## A crystal with a target maximum atomic spin moment from a set of crystals of space group P-4m2

Target: a maximum atomic spin moment of 4.48 μB, within 0.10 μB, among 9 crystals of space group P-4m2. Each candidate is calculated in turn with r2SCAN in VASP 6.6.1. Each candidate's volume per atom, as obtained in earlier calculations, is given in the table.

\begin{tabular}{lr}
\hline
candidate & volume per atom (Å³) \\
\hline
Mg2Co3Pt3C2 & 12.8 \\
Fe3Co2Ni7 & 10.9 \\
Mn3PtO & 13.5 \\
MnFeNi3Pt3 & 13.1 \\
Mn3PtC & 12.5 \\
MnBeSe2 & 21.2 \\
HfVMo2O8 & 11.9 \\
Fe4Co2SiGe & 11.1 \\
HfVW2O8 & 12.0 \\
\hline
\end{tabular}

The choice is guided by earlier results for crystals of space group P-4m2: where the volume per atom is larger, the maximum atomic spin moment is mostly larger as well. The maximum atomic spin moment of Fe3Co2Ni7, the first candidate, comes out as 3.07 μB. This is too low, so a crystal with a larger volume per atom is next: Mn3PtO, at 13.5 Å³. It gives 4.10 μB. The value is below the target. A candidate with a larger volume per atom, MnBeSe2 at 21.2 Å³, gives 4.41 μB. The result meets the target of 4.48 μB within tolerance, and the search ends with this crystal after three runs.